The in-plane stress of Cd2TeSe (R3m) should come to 1.068 GPa, within 0.100 GPa. Runs with PET-OMAD-S in UPET search for the biaxial strain in the (0001) plane that gives it. Calculations can be done at -2, -1, +1 and +2 % and at no other settings.

At +2 %, the first run gives 1.457 GPa.
The current result is too high. This points to +1 %, because more stretching needs more tensile stress, and the run at +1 % gives 0.739 GPa.
No setting meets the target 1.068 GPa. The neighbouring settings +1 % and +2 % bracket it without either result falling within tolerance, and +1 % comes closest with 0.739 GPa. Linear interpolation between them puts the target near +1.5 %.